Screening crystals that contain phosphorus for a target value of Young's modulus

The task is to find one of 9 crystals that contain phosphorus whose Young's modulus is 104 GPa, within 8 GPa. The Young's modulus is obtained from calculations with PET-OMAD-S in UPET 0.3.1, made for a single candidate at a time. The table below gives the formation energy of every candidate, taken from earlier calculations.

```
candidate,structure,formation energy (eV/atom)
Al3Sb2P,P3m1,-0.20
InPt5P,P4/mmm,-0.46
Ga6AsPN4,P3m1,-0.29
K4HgP2,R-3m,-0.38
Al4Ga2P5N,P3m1,-0.45
B5P3N2,Imm2,-0.44
Al2AsP,P-4m2,-0.49
TaNb2P3,Cc,-1.08
In4SbAs2P,P-42m,-0.15
```

Earlier results for crystals that contain phosphorus show that those with a higher formation energy mostly have a lower Young's modulus. This guides the choice among the candidates.

We begin with TaNb2P3, for which the calculation gives 251 GPa. Being too high, this points towards a higher formation energy. The candidate Al2AsP, with a formation energy of -0.49 eV/atom, gives 99 GPa. That agrees with 104 GPa within the tolerance, so this crystal is the one we were looking for.